### Searching bromine-doped crystals for a given substitution energy

The question now is which of 14 bromine-doped crystals has a substitution energy of −0.9 eV, to within 0.1 eV. I calculate the substitution energy with PBEsol in GPAW 26.7.0, one candidate at a time. From earlier calculations I already know the distance to the site's neighbours of each candidate:

```
candidate   crystal structure                                                             defect  mean distance to neighbours (Å)
Mn2SeS                   R-3m                                         Br-doped, cell of 28 atoms                             2.86
GeBi2Te2S2                  –                                  Br-doped, sheet, cell of 28 atoms                             3.13
CdPbTe2                  R-3m                                         Br-doped, cell of 28 atoms                             3.21
Cu2ZnSnSe4              I-42m                                         Br-doped, cell of 32 atoms                             2.68
Nb2PC                P6_3/mmc                                         Br-doped, cell of 32 atoms                             2.69
SnTe2                    Pa-3                                         Br-doped, cell of 24 atoms                             3.12
MoS2                        –                                  Br-doped, sheet, cell of 36 atoms                             2.64
GeSb2Te3Se                  –                                  Br-doped, sheet, cell of 28 atoms                             2.89
ZnS                       R3m  Br-doped, −1% biaxial strain in the (111) plane, cell of 32 atoms                             2.61
Cu3Se2                   Cmm2                                         Br-doped, cell of 30 atoms                             2.87
Sn2SeS3                  Imm2                                         Br-doped, cell of 24 atoms                             2.88
SnTe                rock salt                                         Br-doped, cell of 32 atoms                             3.20
CuCl              zinc blende                                         Br-doped, cell of 32 atoms                             2.43
Cu3TeS3Cl                 R3m                                         Br-doped, cell of 32 atoms                             2.56
```

For bromine-doped crystals, I know from earlier results that the substitution energy mostly falls as the distance to the site's neighbours rises. Where I need a lower substitution energy, I pick a candidate whose distance to the site's neighbours is larger. Starting with Br-doped Nb2PC, I get 2.1 eV. Too high, then. I move to Br-doped SnTe, whose distance to the site's neighbours is larger at 3.20 Å, and get 0.0 eV. That is too high, so I turn to a crystal with a larger distance to the site's neighbours: Br-doped CdPbTe2, at 3.21 Å. It gives −0.9 eV. The result lies within the tolerance of the target, which makes this the crystal I wanted.